Which of 13 crystals that contain lutetium had a band gap of 6.603 eV, within 0.200 eV? To find out, we calculated the band gap of one candidate at a time, using HSEsol in the unnamed plane-wave code. The structures used here came from an earlier relaxation with PBE. For every candidate, the mean atomic mass was known in advance. It is given in the table below.

```
candidate	structure	mean atomic mass (u)
LuTaP2Cl2	R-3m	81.5
LuPtBi	half-Heusler	193.0
LuVO4	I4_1/amd	48.3
LuTaO4	P1	70.0
LuAl3O6	R3	35.2
Lu4NbAlO10	Cc	61.2
Lu2AlGaO6	R3	54.3
LuTaO4	P2/c	70.0
LaLuAl2O6	I-42m	46.4
LuAlO3	R32	50.0
Ca2LuTaO6	P4/mmm	53.2
LuTaO4	P-4m2	70.0
LuTaO4	Pnc2	70.0
```

We used a trend seen in earlier results for crystals that contain lutetium: those with a higher mean atomic mass mostly had a smaller band gap. This guided which candidate we picked.

Our first calculation was for Lu4NbAlO10, which gave 4.977 eV. The result was below the target. We therefore picked LuAl3O6, with a lower mean atomic mass of 35.2 u, and got 6.609 eV. This crystal met the target of 6.603 eV within the tolerance, so we stopped.